### The volume per atom of Au5Sn (R32) versus the pressure, and where it meets the target

At what pressure does Au5Sn (R32) get a volume per atom of 17.3 Å³, within 0.1 Å³? Calculations with PBEsol in the unnamed plane-wave code answer that. Settings other than 0, 5, 10, 15 and 20 GPa could not be run, so only those values are covered.

First try: 15 GPa, which gives 16.5 Å³. So far the result is too low, and pressure lowers the volume per atom. That points to 5 GPa, and running it gave 17.3 Å³. Close enough: the result is within tolerance, and two runs were needed in total.